# Searching crystals of space group C2/m that contain molybdenum for a target formation energy

Target: a formation energy of -0.097 eV/atom ± 0.020 eV/atom, among 9 crystals of space group C2/m that contain molybdenum. Each formation energy is calculated individually with MACE-MPA-0 in MACE 0.3.16. The table lists the mean nearest-neighbour distance of each candidate, taken from earlier calculations.

```
candidate   mean nearest-neighbour distance (Å)
Ta2VMoC4                                   2.16
W2MoSi6                                    2.61
ZrTi2MoSi4                                 2.52
ZrTi2MoGe4                                 2.58
Ti2Mo3                                     2.70
MoP2                                       2.41
NbRu4Mo                                    2.61
W2Mo3                                      2.74
ZrTi2MoC4                                  2.16
```

In earlier results for crystals of space group C2/m that contain molybdenum, the formation energy is mostly higher where the mean nearest-neighbour distance is larger. The search relies on this within these crystals.

1. The search begins with ZrTi2MoGe4, whose formation energy is -0.336 eV/atom.
2. That is too low, so a crystal with a larger mean nearest-neighbour distance comes next: Ti2Mo3, with a mean nearest-neighbour distance of 2.70 Å. It gives -0.087 eV/atom.

This crystal matches the target of -0.097 eV/atom, and the search ends after two runs.